The question is at which biaxial strain in the (001) plane the strain normal to the plane of Ga2SbAs (Pmm2) comes to 1.481 % to within 0.300 %. It is answered by calculations with CHGNet 0.3.0 in the chgnet package. Only the settings -2, -1, +1 and +2 % are available for the calculations.

At +2 % the first result is -3.021 %.

At this stage the result is too low, and a crystal that is stretched in a plane usually gets thinner across it. Setting -1 % is therefore run next. It gives 1.487 %. This meets the target of 1.481 % within the tolerance, and the search stops here.